Which of 9 crystals of space group Pm-3 has a mean nearest-neighbour distance of 2.5310 Å, to within 0.0100 Å? The mean nearest-neighbour distance is obtained candidate by candidate from SevenNet-l3i5 calculations in SevenNet. Already known for all candidates is the mean atomic mass, shown in the table below.

```
candidate  mean atomic mass (u)
V6NiSn                       60
V6AlAs                       51
Nb6CoCu                      85
V6InSn                       67
Nb6HgSn                     110
NaLuPd6O8                    60
FeNiW6                      152
Ta6CuAu                     168
Nb6AlIn                      87
```

Earlier results for crystals of space group Pm-3 show that those with a higher mean atomic mass mostly have a larger mean nearest-neighbour distance. This trend guides the choice of candidates.

1. For the first candidate, Nb6AlIn, the calculation gives 2.6378 Å.
2. The value lies above the target. The search therefore moves to V6NiSn, with a lower mean atomic mass of 60 u, and obtains 2.3571 Å.
3. A linear estimate from the last two results puts the target near a mean atomic mass of 77 u. The nearest remaining candidate is Nb6CoCu, at 85 u, which yields 2.6343 Å.
4. The last two results, taken on a straight line, point to a mean atomic mass of about 76 u. The closest remaining crystal, V6InSn with 67 u, gives 2.5322 Å.

This crystal is therefore the one sought, and the search ends.